The task is to find the share of Si replaced by Ge at which Si (diamond) has a mean nearest-neighbour distance of 2.37 Å, to within 0.01 Å. The calculations use Tersoff in LAMMPS. The choice of settings is limited to 0, 25, 50, 87.5 and 100 %.

At 100 %, the first calculation yields 2.45 Å.

The first result, taken at an end of the range, was too high. This leaves only one direction open. Running with 50 % gives 2.40 Å.

From the last two runs, a linear estimate gives roughly 20 %. The nearest setting is 25 %, with a result of 2.37 Å.

The result lies within the tolerance, and the target of 2.37 Å is met after three runs.